# Search among crystals that contain platinum for a prescribed volume per atom

The search concerns which of 12 crystals that contain platinum has a volume per atom of 14.6 Å³ to within 0.2 Å³. Candidates are evaluated one by one using SevenNet-l3i5 in SevenNet. The following table gives the mean atomic mass of each candidate, which is known in advance.

```
candidate     structure  mean atomic mass (u)
Cu2AgPt             R3m                   108
NdPt5            P6/mmm                   187
Al3NiPtRu          P4mm                    73
Cu2PdPt            C2/m                   107
GdCdHgPt          F-43m                   166
Al2Pt9Ge          P-3m1                   157
Hf2NiPtSi4           Pm                    90
PtGe               Pnma                   134
Pd2Pt            I4/mmm                   136
Ta3Nb3AlPt           R3                   130
MnAl5Co2NiPt         Pm                    56
CoPtW2             Pmm2                   155
```

Earlier results for crystals that contain platinum show that a higher mean atomic mass mostly goes with a larger volume per atom, and this trend is used to guide the choice of candidates.

For Al3NiPtRu, chosen as the starting candidate, the volume per atom is found to be 13.5 Å³. The value falls short of the target, so a candidate with a higher mean atomic mass is chosen. For Cu2PdPt (107 u), 13.9 Å³ is obtained. A straight line through the last two results places the target at a mean atomic mass of about 166 u. Of the remaining candidates, GdCdHgPt (166 u) lies closest and gives 22.2 Å³. Taking a straight line through the preceding two results, a mean atomic mass near 112 u is predicted. Among the remaining crystals, Cu2AgPt (108 u) is nearest and yields 14.5 Å³. This result is within the tolerance, so this crystal was identified as the one sought.